## A search over share of Nb replaced by Ti for a chosen density of states near the Fermi level of ZrNb3B8 (P6/mmm)

Calculations with PBE in VASP were used to determine at which share of Nb replaced by Ti the density of states near the Fermi level of ZrNb3B8 (P6/mmm) came to 0.31 states/eV per atom, within 0.01 states/eV per atom. Runs were possible at 0, 33.3, 66.7 and 100 % and at no intermediate or further settings.

The first value obtained, at 100 %, was 0.13 states/eV per atom.

At the outermost setting the value was too low. This left the settings on one side only, and of these 33.3 % was taken next. It gave 0.26 states/eV per atom.

A linear estimate from the last two runs put the target at about 8 %, so the next run was made at the nearest available setting, 0 %. It gave 0.31 states/eV per atom.

The result lay within the tolerance of the target, so the search for 0.31 states/eV per atom was complete after three runs.